Finding the biaxial strain in the (0001) plane that gives P (R-3m) a target Fermi velocity

For P (R-3m), we look for the biaxial strain in the (0001) plane at which the Fermi velocity comes to 6.54 ×10⁵ m/s within 0.07 ×10⁵ m/s. All runs use MS-B86bl and are done in VASP 6.6.1. Structural relaxation was done in a separate step with r2SCAN+D3(BJ), ahead of these calculations. Runs can be done at -3, -2, -1 and 0 %, but not at any setting in between or beyond.

The first run, at 0 %, gives 6.26 ×10⁵ m/s.

The first run used the setting at one end of the range, and its value came out too low. That leaves only settings on one side, so the next run uses -1 %. It gives 6.51 ×10⁵ m/s.

This result is close enough, so no further runs are needed.